I am searching for the pressure that brings the minimum direct gap of In4I2BrCl (Cm) to 0.815 eV, within 0.010 eV. Each run is a PBEsol calculation in FLEUR. Runs are possible at 0, 0.5, 1 and 1.5 GPa and at no other setting.

First setting tried: 1.5 GPa. Result: 0.723 eV.

My starting point was already at the end of the range, and the result there was too low. That leaves only one direction to go, so the next run was 0.5 GPa, which gave 0.844 eV.

The target lies between the results at 0.5 GPa and 1.5 GPa, so I tried 1 GPa, which lies between them. It gives 0.775 eV.

Neither 0.5 GPa nor 1 GPa gets within tolerance of the target, although 0.815 eV lies between their results and they are adjacent settings. I note 0.5 GPa as the closest, with 0.844 eV. A straight line through both results crosses 0.815 eV at about 0.71 GPa.